This section searches 12 crystals that contain nitrogen for an elastic constant C44 of 160.8 GPa, with a tolerance of 6.0 GPa. The elastic constant C44 is calculated for each candidate in turn, with PET-OMAD-S in UPET. The table below lists the formation energy of every candidate, taken from earlier calculations.

| candidate | structure | formation energy (eV/atom) |
|---|---|---|
| Si4GeCN8 | R3m | -0.49 |
| HfTi3CN3 | R3m | -1.71 |
| Al3P2N | P3m1 | -0.59 |
| Sc3GaN4 | Pm-3m | -1.56 |
| Al2Ga3BN6 | P3m1 | -0.84 |
| TiMoN2 | R-3m | -1.13 |
| ScB3N4 | P-43m | -0.79 |
| AlIn3N4 | P3m1 | -0.30 |
| ZrSi5N8 | I-4 | -1.12 |
| Ga5InAs5N | P3m1 | -0.13 |
| LiMgN | half-Heusler | -0.72 |
| Lu3InN4 | I4/mmm | -1.17 |

Among crystals that contain nitrogen, a higher formation energy has mostly gone with a lower elastic constant C44 in earlier results, and the search uses this as a guide.

For the first candidate, ZrSi5N8, the result is 109.5 GPa. The result is below the target. The next candidate, HfTi3CN3, has a lower formation energy of -1.71 eV/atom and gives 193.3 GPa. A straight line through the last two results puts the target at a formation energy of about -1.48 eV/atom. Among the crystals left, Sc3GaN4 comes nearest, at -1.56 eV/atom, and gives 159.8 GPa. Since the value is within the tolerance, this crystal is the answer, and no further crystals need to be checked.